Among 10 films with (11-20) faces, which one has an ionisation energy of 5.0 eV to within 0.1 eV? We calculate the ionisation energy with LDA in GPAW 26.7.0, taking one candidate at a time. The geometries entering these calculations come from an earlier relaxation with PBEsol. Earlier calculations provide the band gap of every candidate. These values are collected in the following table.

```
candidate          crystal structure   film  band gap (eV)
Na3I2Br(11-20)                 P-6m2  8.6 Å            3.4
Al2TeC(11-20)                    R3m  7.3 Å            0.8
CdHgTeS(11-20)                  P3m1  6.6 Å            1.3
HgCdTe2(11-20)                  P3m1  6.9 Å            1.4
Ga3AsP2(11-20)                  P3m1  7.8 Å            1.1
LiInO2(11-20)                   R-3m  6.4 Å            1.5
B2CS(11-20)                      R3m  8.7 Å            0.6
Ga3SbAsP(11-20)                 P3m1  6.1 Å            0.2
Al2GaSbAs2(11-20)               P3m1  8.3 Å            0.8
AlGaAsN(11-20)                   R3m  3.5 Å            2.2
```

For films with (11-20) faces, earlier results indicate that the ionisation energy is mostly higher where the band gap is larger. The choice of candidates follows this trend. Our first calculation is for B2CS(11-20), and the result is 4.8 eV. This is too low, so the next candidate should have a larger band gap. We take Ga3AsP2(11-20), with a band gap of 1.1 eV, and obtain 5.3 eV. Since the value is too high, we choose Al2TeC(11-20), which has a smaller band gap of 0.8 eV. The calculation yields 4.9 eV. This crystal therefore meets the target of 5.0 eV within the tolerance, and the search ends after three runs.